At which pressure does the density of GaBPN (P3m1) reach 4.19 g/cm³, within 0.01 g/cm³? Calculations with LDA in CP2K 2026.2 answer this. Runs can be made at 0, 0.5, 1, 1.5 and 2 GPa only.

The first run is made at 1 GPa. The result is 4.15 g/cm³.

So far the value was too low. The search moved to 1.5 GPa because pressure raises the density. This run gave 4.19 g/cm³.

This is close enough to the target. The search took two runs in all.